Among 10 crystals that contain tellurium, a crystal with an effective electron mass of 0.15 mₑ ± 0.02 mₑ is sought. Candidates are calculated one by one with r2SCAN in VASP 6.6.1. The crystal structures were relaxed beforehand with rev-vdW-DF2.

For each candidate, the minimum direct gap from earlier calculations is as follows.

```
candidate	structure	minimum direct gap (eV)
PbTe	Cmcm	1.30
GeBi2Sb2Te7	P-3m1	0.36
Sc4GeTe7	P-3m1	1.19
TlAgTeO3	Iba2	2.40
GaBiTeSe2	Cm	0.89
SnPb2TeSe2	P3m1	0.46
GeBi3SbTe7	P3m1	0.51
GeBi2Te3Se	R3m	0.43
Mo2Te3Se	P-6m2	0.58
Pb4TeSeS2	Pmm2	0.61
```

The selection uses a trend seen in earlier results for crystals that contain tellurium: a larger minimum direct gap mostly comes with a larger effective electron mass. Run 1: PbTe, effective electron mass 0.20 mₑ. Since the result exceeds the target, the search turns to Sc4GeTe7, whose minimum direct gap is smaller, at 1.19 eV. Its result is 0.65 mₑ. For Sc4GeTe7 the value departs from the target despite its minimum direct gap. Factors other than minimum direct gap play a role, and the search goes on. Since the result exceeds the target, the search turns to GeBi2Sb2Te7, whose minimum direct gap is smaller, at 0.36 eV. Its result is 0.09 mₑ. The straight line through the two latest results reaches the target near a minimum direct gap of 0.45 eV. The nearest candidate left is SnPb2TeSe2, at 0.46 eV, which gives 0.14 mₑ. This crystal satisfies the tolerance for the target value 0.15 mₑ, which ends the search after four runs.